**Matching a required mean nearest-neighbour distance among crystals that contain platinum**

Task: find which of 16 crystals that contain platinum has a mean nearest-neighbour distance of 2.444 Å, within 0.010 Å. Mean nearest-neighbour distance is calculated one candidate at a time with PET-OMat-S in UPET 0.3.1. The table gives the known mean atomic mass of every candidate.

| candidate | structure | mean atomic mass (u) |
|---|---|---|
| Fe2PdPt5 | I4/mmm | 149 |
| CoNi5CuPt | I2_12_12_1 | 76 |
| CuPt | P4/mmm | 129 |
| CdPt5P | P4/mmm | 160 |
| Fe6CoPt | R-3m | 74 |
| MnFeNi5Pt | Pmmm | 75 |
| MnFe2Ni6Pt3 | Pmm2 | 92 |
| NiPd3Pt2Si3 | Amm2 | 95 |
| Sr2PtS2O2 | Imm2 | 67 |
| NiPd2PtGe4 | Pm | 95 |
| PtWSi | Pnma | 136 |
| Ag3Au2Pt | C2 | 152 |
| Al6Pt3Rh | P3m1 | 85 |
| NiPtRu2 | C2/m | 114 |
| NiPtSi | I-4m2 | 94 |
| Ga2In3Pt3 | Pmm2 | 134 |

For crystals that contain platinum, earlier results link a higher mean atomic mass to a larger mean nearest-neighbour distance in most cases. This trend guides which candidate comes next.

Al6Pt3Rh is calculated first and gives 2.526 Å.

The result is above target. Next is Fe6CoPt, with a lower mean atomic mass of 74 u, giving 2.445 Å.

With this result inside the tolerance, this crystal is the answer. The search ends.